Exercise: adjusting the biaxial strain in the (0001) plane to set the strain normal to the plane of Sc3In2N5 (R-3m)

At what biaxial strain in the (0001) plane does the strain normal to the plane of Sc3In2N5 (R-3m) reach 0.747 %, to within 0.200 %? We answer this with calculations using PBEsol in VASP. The set of available settings is limited to -3, -1.5, +1.5 and +3 %.

The first calculation is made at +1.5 % and gives −0.823 %.

Our value is too low. It is known that a crystal that is stretched in a plane usually gets thinner across it, so the search continues with −3 %. This gives 1.673 %.

A linear estimate from the last two runs puts the target at about −1.3 %. The nearest setting we can use is −1.5 %, giving 0.827 %.

The run at −1.5 % gives 0.827 %, close enough to 0.747 %. The search is complete after three runs.